Aim: among 15 films that contain aluminium, find one with a band gap of 0.6 eV, within 0.1 eV. Candidates are calculated one by one with r2SCAN in VASP.

Known mean nearest-neighbour distance per candidate, taken from previous calculations:

| candidate | crystal structure | film | mean nearest-neighbour distance (Å) |
|---|---|---|---|
| Al5As3P2(11-20) | R3m | 4.0 Å | 2.34 |
| NaAlGe(100) | P4/nmm | 12.4 Å | 2.73 |
| MgAlB4(100) | Immm | 7.6 Å | 1.92 |
| Al2Se3(010) | Cc | 10.0 Å | 2.36 |
| Al2GaIn2P5(11-20) | R3m | 6.0 Å | 2.37 |
| Ga3AlN4(010) | Cm | 7.9 Å | 1.87 |
| GaAlAs2(11-20) | R3m | 12.2 Å | 2.44 |
| Al4SbAsP2(11-20) | R3m | 4.1 Å | 2.35 |
| Al3GaBiAs3(11-20) | R3m | 10.3 Å | 2.48 |
| Hf2Al3(100) | Fdd2 | 7.1 Å | 2.71 |
| AlIn2Sb3(100) | I-4m2 | 9.2 Å | 2.75 |
| ScAl3N4(11-20) | P3m1 | 6.4 Å | 1.85 |
| NbAlNi2(110) | Heusler | 6.3 Å | 2.49 |
| Al2AsP(100) | Pmn2_1 | 9.8 Å | 2.36 |
| Al4SbAs3(010) | Cm | 4.1 Å | 2.42 |

Guide for the search: in films that contain aluminium, earlier results pair a larger mean nearest-neighbour distance mostly with a smaller band gap.

1. For NaAlGe(100), calculated first, the result is 0.2 eV.
2. Being below the target, this result points to a crystal with a smaller mean nearest-neighbour distance. Hf2Al3(100), whose mean nearest-neighbour distance is 2.71 Å, gives 0.0 eV.
3. The value for Hf2Al3(100) went the wrong way. The mean nearest-neighbour distance is evidently not the only factor. Since the value is below the target, NbAlNi2(110) follows, with its smaller mean nearest-neighbour distance of 2.49 Å. It gives 0.0 eV.
4. A smaller mean nearest-neighbour distance should raise the result. Candidate Al5As3P2(11-20) (2.34 Å) gives 2.5 eV.
5. Linear estimate from the last two results: mean nearest-neighbour distance about 2.45 Å. Closest remaining candidate GaAlAs2(11-20) (2.44 Å) gives 1.3 eV.
6. A linear estimate through the last two points gives a mean nearest-neighbour distance of about 2.50 Å. Candidate Al3GaBiAs3(11-20) (2.48 Å) is nearest and gives 0.6 eV.

That matches the target within tolerance. The search ends with this crystal.